There are 13 crystals of space group I4/mcm to choose from, and the goal is a volume per atom of 23.4 Å³ within 1.0 Å³. Candidates are calculated in turn with PBE in the unnamed code.

For each candidate the mean atomic mass is already available, as listed here.

```
candidate  mean atomic mass (u)
Al2Cu                      39.2
PtSe2                     117.7
AlC2                       17.0
C                          12.0
LiCl                       21.2
CaZrSe3                    73.6
EuTe2                     135.7
SrBe2                      35.2
Mg4S                       25.9
Rb2Mg                      65.1
Cd5S                       99.0
BAs                        42.9
InCdTe2                   120.6
```

The choice follows a trend seen in earlier results for crystals of space group I4/mcm: those with a higher mean atomic mass mostly have a larger volume per atom as well.

The search begins with C, which gives 6.4 Å³. The result is below the target, so I moved to a crystal with a higher mean atomic mass, namely Rb2Mg at 65.1 u. It gives 59.8 Å³. The straight line through the two most recent results crosses the target at a mean atomic mass of about 28.9 u. Mg4S, at 25.9 u, is the closest candidate left and gives 45.0 Å³. The last result lies above the target. Going to a lower mean atomic mass, the choice is AlC2 with 17.0 u, giving 9.9 Å³. A straight line through the last two results puts the target at a mean atomic mass of about 20.4 u. Of the remaining candidates, LiCl comes closest with 21.2 u, and it gives 22.6 Å³. This is close enough to 23.4 Å³, and the search ends here after five runs.